The aim was to find the pressure for which the density of PbTiO3 (cubic perovskite) equals 8.173 g/cm³ to within 0.020 g/cm³. To this end, PW91 calculations were run with SIESTA 5.4.2. For this search, computations are limited to the settings 0, 3, 6 and 12 GPa.

A first calculation was made at 0 GPa, yielding 8.040 g/cm³. So far the result is too low. It is known that pressure raises the density. Accordingly, 6 GPa is chosen as the next setting, and 8.292 g/cm³ is obtained. The last two results, joined by a straight line, place the target at about 3.2 GPa. At 3 GPa, the nearest setting available, 8.173 g/cm³ was obtained. The target of 8.173 g/cm³ is thus met within the tolerance, and the search is ended after three runs.